### Tuning the density of SnSiO4 (Pmn2_1) through the biaxial strain in the (100) plane

To find the biaxial strain in the (100) plane at which SnSiO4 (Pmn2_1) attains a density of 5.966 g/cm³, within 0.009 g/cm³, we performed a series of PET-MAD-S 1.6 calculations with UPET 0.3.1. Since runs are possible only at -0.75, 0, +0.75 and +1.5 %, the answer is restricted to these values.

An initial calculation at +1.5 % yields 5.787 g/cm³. It is known that stretching a crystal usually lowers its density. As the current result was too low, this pointed to 0 % as the next setting, and the run there gave 5.907 g/cm³. A straight line through the last two results reaches the target at about -0.74 %. The nearest available setting is -0.75 %, which gives 5.964 g/cm³. This value lies within the tolerance, so the search was complete after three runs.

The table below lists all of the runs described above in the order in which they were performed.

| strain (%) | density (g/cm³) |
|---|---|
| 1.5 | 5.787 |
| 0 | 5.907 |
| -0.75 | 5.964 |